We sought the pressure at which the lattice parameter c of ZnPbSeS (P3m1) reached 23.069 Å to within 0.020 Å, using WC calculations in SIESTA. The available runs covered 0, 2, 4 and 6 GPa and no other settings.

The first run, at 0 GPa, gave 23.249 Å. The result so far was too high. It is known that pressure usually shortens the lattice parameters, so 2 GPa was chosen next and gave 23.079 Å. This met the target of 23.069 Å within the tolerance after two runs in total.